Calculations with PET-OMAD-S+D3(BJ) in UPET 0.3.1 are run on 13 crystals that contain boron in turn. The aim is a bulk modulus of 82.9 GPa. The tolerance is 7.0 GPa. Each candidate has a mean nearest-neighbour distance from earlier calculations. These values are collected in the following table.

| candidate | mean nearest-neighbour distance (Å) |
|---|---|
| GaBAsN (P-6m2) | 1.8911 |
| AlInBN3 (Cm) | 1.7257 |
| Al2BSb2As (I-4m2) | 2.3780 |
| Zn3GaBN4 (Cc) | 1.7451 |
| AlGaB2P4 (P-42m) | 2.0863 |
| YInB2N4 (R3m) | 1.9066 |
| B4AsN3 (P-43m) | 1.6808 |
| AlB3SbAs3 (R3m) | 2.1659 |
| GaInBN3 (Cm) | 1.7333 |
| Al3GaB2N6 (Cm) | 1.7006 |
| B2AsN (P-4m2) | 1.7635 |
| AlB5P6 (P-6m2) | 1.9365 |
| AlB5P3N3 (Cm) | 1.6054 |

The choice of candidates is guided by earlier results for crystals that contain boron. In these, the bulk modulus is mostly lower when the mean nearest-neighbour distance is larger.

The first calculation is for AlB5P6. The bulk modulus is 69.6 GPa. This result is too low. The next candidate therefore has a smaller mean nearest-neighbour distance. It is YInB2N4, with a mean nearest-neighbour distance of 1.9066 Å. Its result is 89.1 GPa. The sought crystal has been found. No further candidates are checked.